We search 10 films that contain oxygen for an ionisation energy of 6.0 eV, allowing a deviation of 0.1 eV. The calculations, one candidate at a time, use PBE in GPAW 26.7.0. The crystal structures used here had been relaxed beforehand with r2SCAN.

For every candidate the band gap is known from earlier calculations, and the table below summarises these values.

| candidate | crystal structure | film | band gap (eV) |
|---|---|---|---|
| ScTaO4(100) | I-4m2 | 7.8 Å | 3.4 |
| TiO2(10-11) | P6_222 | 3.9 Å | 2.6 |
| SnPbO3(110) | Cmcm | 12.4 Å | 1.7 |
| TaNO(001) | P2_1/c | 5.2 Å | 1.8 |
| HfSnO4(100) | C2/m | 15.8 Å | 1.8 |
| AlAgO2(010) | Pna2_1 | 10.3 Å | 0.8 |
| HfO2(100) | P4_2/nmc | 3.6 Å | 4.0 |
| Au2O3(010) | Fdd2 | 9.6 Å | 0.3 |
| SiGeO4(001) | C2 | 19.0 Å | 3.2 |
| NaIO4(001) | I4_1/a | 14.7 Å | 2.4 |

Earlier results for films that contain oxygen show that those with a larger band gap mostly have a higher ionisation energy, and we use this to guide the choice of candidates.

1. Our first choice is ScTaO4(100). Its ionisation energy is 7.1 eV.
2. Too high. A crystal with a smaller band gap should bring us closer, so we try NaIO4(001) with 2.4 eV, which gives 8.2 eV.
3. Against our expectation, the result for NaIO4(001) moved away from the target, a reminder that the band gap is only a rough guide. The search continues. Since we are above the target, the next candidate should have a smaller band gap. We choose Au2O3(010), whose band gap is 0.3 eV, and get 6.0 eV.

This matches the target of 6.0 eV, so the search stops after three runs.